**Finding the pressure that gives H4C9N2O (C2/m) a chosen volume per atom**

The aim here is a volume per atom of 8.6 Å³ for H4C9N2O (C2/m), to within 0.1 Å³, by adjusting the pressure. Each trial is a calculation with vdW-DF3-opt2 in Quantum ESPRESSO. The calculations can only be carried out at a fixed set of settings, namely 0, 1, 2 and 4 GPa.

The search opens at 0 GPa, with a result of 9.4 Å³. With the current result too high, physics offers a clear hint: pressure lowers the volume per atom. Following that hint, the search moves to 1 GPa, which gives 8.9 Å³.

Following a straight line through the latest two runs leads to roughly 1.6 GPa. At 2 GPa, the closest setting, the value is 8.6 Å³. The target of 8.6 Å³ has now been reached closely enough, and the search finishes after three runs.